The question was which of 11 crystals that contain selenium had a band gap of 1.5 eV, within 0.1 eV. It was answered by PBE calculations in GPAW, one candidate after another. The crystal structures had been relaxed with PBEsol before these calculations. Each candidate's mean atomic mass was known beforehand, as listed here.

```
candidate     structure  mean atomic mass (u)
TaPbSe2           P-6m2                   137
CuAsSe2           I-42d                    74
SnPb7Se4S4         Cmmm                   126
Te4Se5               P1                   101
Ta3VSe10             Cm                    99
AuSbSe2            P3m1                   119
Mg5HgTe2Se3S         Cm                    71
NaBiSeS             R3m                    86
Zn4Be2Se3S3          Cm                    51
ScTlSeS          P2_1/m                    90
LiIn2AgSe4          I-4                    83
```

Among crystals that contain selenium, a higher mean atomic mass mostly went with a smaller band gap in earlier results, and the search made use of this.

The first candidate was Zn4Be2Se3S3, with a band gap of 2.3 eV.

This was too high, so a crystal with a higher mean atomic mass came next: CuAsSe2, with a mean atomic mass of 74 u. It gave 0.2 eV.

This was too low, so a crystal with a lower mean atomic mass came next: Mg5HgTe2Se3S, with a mean atomic mass of 71 u. It gave 1.5 eV.

This crystal satisfied the target within the tolerance, and no further candidates were checked.